This search looks for the biaxial strain in the (0001) plane that gives YScO3 (P6_3/mmc) a mean nearest-neighbour distance of 2.1221 Å, within 0.0002 Å. All runs use PBE in VASP. The choice is limited to -1.5, 0, +1.5 and +3 %. Runs at other settings are not possible.

First setting 0 %. The value comes out as 2.1191 Å. The result is too low. From physics, stretching a crystal usually moves its atoms apart. That points to +3 % as the next setting. +3 % gives 2.1222 Å. This is within the tolerance. The search ends here.